We look for a crystal among 13 bromine-doped crystals with a substitution energy of −0.7 eV, to within 0.1 eV. Each run covers one candidate, with MACE-MPA-0+D3(BJ) in MACE 0.3.16.

The table lists the distance to the site's neighbours of each candidate as obtained in earlier calculations.

```
candidate,crystal structure,defect,mean distance to neighbours (Å)
WMo3Se2S6,Pmm2,"Br-doped, cell of 24 atoms",2.624
MgZnCdO3,Cm,"Br-doped, cell of 24 atoms",2.557
Sb2TeSe2,R3m,"Br-doped, +2% biaxial strain in the (0001) plane, cell of 35 atoms",3.034
ZnHgS2,Cm,"Br-doped, cell of 36 atoms",2.801
W2TeSe2S,P3m1,"Br-doped, cell of 24 atoms",2.712
Ga4Se3S,P3m1,"Br-doped, cell of 32 atoms",2.598
SnS2,P6_3mc,"Br-doped, cell of 24 atoms",2.860
La2O3,P-3m1,"Br-doped, cell of 45 atoms",2.765
PtSn2S6,C2/m,"Br-doped, cell of 27 atoms",2.768
TiIN,Pmmn,"Br-doped, cell of 24 atoms",2.621
WMoSe4,P-3m1,"Br-doped, cell of 36 atoms",2.599
ScSbTeSe2,R3m,"Br-doped, cell of 35 atoms",3.050
Pt2Sn3S10,C2/m,"Br-doped, cell of 45 atoms",2.838
```

Earlier results for bromine-doped crystals show that those with a larger distance to the site's neighbours mostly have a lower substitution energy. This guides the choice. The first candidate is Br-doped W2TeSe2S, with a substitution energy of 0.5 eV. This is too high, so next is a crystal with a larger distance to the site's neighbours: Br-doped SnS2, with 2.860 Å. It gives −0.2 eV. Above target. The next candidate, Br-doped Sb2TeSe2, has a larger distance to the site's neighbours of 3.034 Å and gives −0.7 eV. With the target, −0.7 eV, met, this is the crystal sought. The search ends after three runs.